Screening crystals of three elements for a target maximum zone-centre phonon frequency without LO shift

Using PET-OMat-S in UPET 0.3.1, we look for a crystal with a maximum zone-centre phonon frequency without LO shift of 278.87 cm⁻¹, within 8.00 cm⁻¹, among 9 crystals of three elements. The candidates are calculated one by one. The following table shows the volume per atom for all candidates, known from earlier calculations.

| candidate | volume per atom (Å³) |
|---|---|
| NiCu3Pt (P3m1) | 13.73 |
| HfNbN (P4/nmm) | 14.24 |
| TaAlAs (C2) | 16.45 |
| HfTiS4 (I-4m2) | 22.33 |
| NiCuSn3 (P3m1) | 20.64 |
| Zr2HfNi3 (Amm2) | 16.51 |
| MnFePt6 (P4/mmm) | 15.02 |
| TaNbSe8 (P422) | 22.86 |
| In5BiSb4 (Cm) | 37.26 |

We pick candidates with one trend in mind. In earlier results for crystals of three elements, a larger volume per atom mostly came with a lower maximum zone-centre phonon frequency without LO shift.

Starting with TaNbSe8, we get a maximum zone-centre phonon frequency without LO shift of 251.10 cm⁻¹. Since we are below the target, we move to a smaller volume per atom and try NiCuSn3, with a volume per atom of 20.64 Å³. This gives 172.93 cm⁻¹. NiCuSn3 does not follow the rule of thumb and moves us away from the target. The volume per atom is only a rough guide, so we carry on. Since we are below the target, we move to a smaller volume per atom and try NiCu3Pt, with a volume per atom of 13.73 Å³. This gives 273.36 cm⁻¹. This is within the tolerance, so this crystal is the one we were looking for.